Searching among films that contain selenium for a chosen electron affinity

To find which of 12 films that contain selenium reaches an electron affinity of 3.18 eV within 0.06 eV, candidates are calculated in turn with HSE06+D3(BJ) in VASP. The calculations start from structures that had previously been relaxed with PBEsol.

Previous calculations supply the band gap of all candidates, as shown in the table below.

\begin{tabular}{lrrr}
\hline
candidate & crystal structure & film & band gap (eV) \\
\hline
ZnCd4Se2S3(100) & Imm2 & 4.1 Å & 3.1 \\
Mg4TeSe3(010) & Cm & 10.8 Å & 3.5 \\
CdHgTeSe(11-20) & R3m & 4.5 Å & 2.3 \\
MgZn3SeS3(010) & Cm & 9.7 Å & 3.7 \\
GaCuSe2(110) & I-42d & 7.9 Å & 2.2 \\
GaInSeS(100) & Pmn2\_1 & 5.8 Å & 1.3 \\
Bi2SeO2(101) & I4/mmm & 3.7 Å & 2.4 \\
ZnSe(11-20) & wurtzite & 11.9 Å & 3.1 \\
Cd2HgSeS2(11-20) & P3m1 & 6.3 Å & 2.3 \\
Sn3Se2O4(001) & – & 8 Å, Se at the surface & 1.4 \\
BaSe(001) & rock salt & 13.1 Å & 2.7 \\
Zn5Se2S3(110) & – & 10 Å, Se at the surface & 3.3 \\
\hline
\end{tabular}

The search is guided by a trend seen in earlier results for films that contain selenium, where a larger band gap mostly comes with a smaller electron affinity.

We begin with MgZn3SeS3(010), for which the calculation gives 3.04 eV. The value is below the target. The next candidate therefore has a smaller band gap: Mg4TeSe3(010), at 3.5 eV, gives 3.13 eV. This crystal meets the requirement, and the search is complete after two runs.